## The strain along [001] under uniaxial stress that gives Nb5Co4W (P4/mmm) a chosen volume per atom

At which strain along [001] under uniaxial stress does the volume per atom of Nb5Co4W (P4/mmm) reach 14.51 Å³? A deviation of 0.01 Å³ is allowed. The runs use HISS in the unnamed plane-wave code. The settings at which a calculation may be performed are restricted to -0.75, 0, +0.75 and +1.5 %.

The first run is at 0 %. It gives 14.39 Å³.

So far the result was too low. It is known that stretching a crystal usually gives it more volume. That pointed to +1.5 % as the next setting. The run gave 14.51 Å³. The target is 14.51 Å³, and this is within the tolerance. We stop here.